Which of 12 crystals of space group Amm2 that contain tin has a density of states near the Fermi level of 0.275 states/eV per atom, within 0.010 states/eV per atom? We calculate the density of states near the Fermi level one candidate at a time with PBE in FLEUR MaX-R8.1. The calculations use structures previously relaxed with PBEsol.

The mean atomic mass, already known, is listed for each candidate:

```
candidate    mean atomic mass (u)
AuPd5Sn2                   120.81
YCdSn2                     109.68
Cr3Fe3Sn2                   70.12
SrCdSn2                    109.36
BaCdSn2                    121.79
Ni5AuSn2                    90.98
NiCu2Ag3Sn2                 93.35
Cu3Au3Sn2                  127.37
Ca2SnSb                     80.16
SnPbSbCl                   120.78
SrScSi2Sn2                  71.03
CaCdSn2                     97.48
```

Earlier results for crystals of space group Amm2 that contain tin show that a higher mean atomic mass mostly goes with a lower density of states near the Fermi level, which guides the choice. Ni5AuSn2 is tried first, with a density of states near the Fermi level of 0.598 states/eV per atom. The result exceeds the target. Next is Cu3Au3Sn2, with a higher mean atomic mass of 127.37 u, which yields 0.271 states/eV per atom. This crystal is the one sought, and the search ends.